Density of Al5BP3N3 (Cm) as a function of pressure

To locate the pressure that brings the density of Al5BP3N3 (Cm) to 3.239 g/cm³ (tolerance 0.020 g/cm³), we carried out a series of PBEsol calculations with VASP. Calculations are available only at the following settings: 0, 3, 6 and 12 GPa.

We began at 0 GPa, which yields 2.809 g/cm³. Because pressure raises the density, a value that is too low indicates on which side the target lies. The next run was therefore made at 3 GPa and yielded 2.880 g/cm³. The previous change moved the value toward the target without reaching it. Proceeding further, to 12 GPa, yields 3.249 g/cm³. With 3.249 g/cm³ at 12 GPa, the target of 3.239 g/cm³ is reached after three runs.

The complete set of runs is given in the following table, ordered as they were performed.

| pressure (GPa) | density (g/cm³) |
|---|---|
| 0 | 2.809 |
| 3 | 2.880 |
| 12 | 3.249 |